Which biaxial strain in the (001) plane gives AlGaWO6 (P-42_1m) a minimum direct gap of 1.341 eV, to within 0.007 eV? Runs with PBE in Quantum ESPRESSO 7.5 settle the question. Only the settings -1, -0.5, 0, +0.5 and +1 % are available for runs.

You start at -1 % and obtain 1.293 eV.

Since the first run sits at an end of the available range and falls short of the target, the search continues on the one side that is left. The next run uses 0 % and gives 1.359 eV.

A straight line through the two latest points meets the target at roughly -0.27 %. At -0.5 %, the nearest setting, the result is 1.325 eV.

The target of 1.341 eV lies between the results for -0.5 % and 0 %, which are neighbours among the available settings. Neither result falls within the tolerance, so the search ends without a match. The closest is -0.5 % with 1.325 eV, and linear interpolation puts the target at about -0.26 %.